## Which pressure gives the target volume per atom for TaVCo6 (P-6m2)

I searched for the pressure that gave TaVCo6 (P-6m2) a volume per atom of 10.84 Å³ within 0.02 Å³, calculating each setting with r2SCAN in VASP 6.6.1. Only the settings 0, 4, 8 and 12 GPa were available for runs, so I could not check anything in between.

Starting at 0 GPa, I got 11.13 Å³. Since pressure lowers the volume per atom and the current value was too high, the next run went to 4 GPa. That run gave 10.97 Å³. A straight line through the last two runs reached the target at about 7.3 GPa. The nearest available setting was 8 GPa, which gave 10.83 Å³. Since that was close enough to 10.84 Å³, no further runs were needed.